The question is which biaxial strain in the (0001) plane brings the mean nearest-neighbour distance of GaIn3Te2Se2 (P3m1) to 2.689 Å, within 0.001 Å. It is answered with r2SCAN+D3(BJ) in GPAW 26.7.0. Values are available at 0, +0.8, +1.6 and +2.4 %. Other settings have no entries.

The first run, at 0 %, gives 2.678 Å. The value so far is too low. Since stretching a crystal usually moves its atoms apart, the next run uses +1.6 %. It gives 2.691 Å.

The runs at 0 % and +1.6 % are on either side of the target. A run at +0.8 % in between gives 2.685 Å. The search ends without a match. The target, 2.689 Å, falls between the results for +0.8 % and +1.6 %. These are neighbouring settings, but neither is close enough. +1.6 % comes closest, at 2.691 Å. Linear interpolation puts the target near +1.33 %.